# Locating a desired ionisation energy among films that contain germanium

I searched 15 films that contain germanium for an ionisation energy of 6.934 eV within 0.100 eV. The ionisation energy of each candidate was computed individually with PBE+D3(BJ) in GPAW. The structures used here had previously been relaxed with PBEsol. Earlier calculations provide the following values of the band gap for the candidates.

```
candidate         crystal structure             film  band gap (eV)
Ge2N2O(010)                  Cmc2_1           11.6 Å          1.937
GeSn(11-20)                wurtzite  6.5 Å, H-capped          1.747
Cu2GeSe3(100)                  Imm2            4.0 Å          0.538
Si2GeN4(010)                 P2_1/m            7.4 Å          1.094
GeO2(0001)                   P3_121            7.6 Å          2.840
SiGe2Pb(11-20)                  R3m            4.2 Å          0.363
SnGeSiC(11-20)                 P3m1            3.7 Å          0.762
InAgGe2O6(11-20)                R-3           10.4 Å          1.260
Ge3Sn(11-20)                    R3m  4.2 Å, H-capped          1.751
SiGe2Sn(11-20)                  R3m  8.2 Å, H-capped          1.122
GeSnO4(010)                    Cmmm            6.6 Å          1.321
Si2Ge3C(11-20)                 P3m1            3.7 Å          0.453
Zn2GeO4(110)                  I-42d           12.6 Å          2.061
SiGeO4(001)                  P2_1/c            9.4 Å          2.486
MgGeAs2(010)                 Pna2_1           12.6 Å          1.093
```

For films that contain germanium, earlier results indicate that the ionisation energy is mostly higher where the band gap is larger. I chose the candidates accordingly.

I began with GeSn(11-20), which gave 4.960 eV. To bring the value up, I chose GeO2(0001), whose band gap is larger at 2.840 eV. Its result was 8.027 eV. From the last two results, a linear estimate pointed to a band gap of about 2.450 eV. Among the remaining candidates, SiGeO4(001) was closest, with 2.486 eV, and its result was 6.947 eV. With this result inside the tolerance, this crystal is the one sought, found after three runs.